In this example, the question is at which biaxial strain in the (10-10) plane the minimum direct gap of Sr2IBr3 (P-6m2) reaches 2.77 eV, within 0.01 eV. To answer it, we run calculations with LDA in VASP. In this tutorial, the only settings we can run are 0, +0.75, +1.5 and +2.25 %.

As a first run, we take 0 %. This gives 2.92 eV.

At this point the search has one direction open: the first run used an end setting and its value was too high. So +0.75 % is next, and it gives 2.85 eV.

Next, we draw a straight line through the last two points. It meets the target near +1.61 %, so we run at +1.5 %, the closest setting, and get 2.78 eV.

This result is close enough to the target of 2.77 eV, and the search stops here after three runs.